**Finding the biaxial strain in the (0001) plane for a target mean nearest-neighbour distance in TlSe (P6_3/mmc)**

At which biaxial strain in the (0001) plane does the mean nearest-neighbour distance of TlSe (P6_3/mmc) come to 2.9324 Å, within 0.0020 Å? This is answered with calculations in VASP 6.6.1, using r2SCAN. Runs can be carried out at -0.5, 0, +0.5 and +1 % and at no other settings.

We begin with a run at 0 %. This gives 2.9242 Å.

The value so far is too low. The direction of change is not yet known. A run at −0.5 % is made to find it. It gives 2.9329 Å.

The result lies within the tolerance. The search took two runs in total.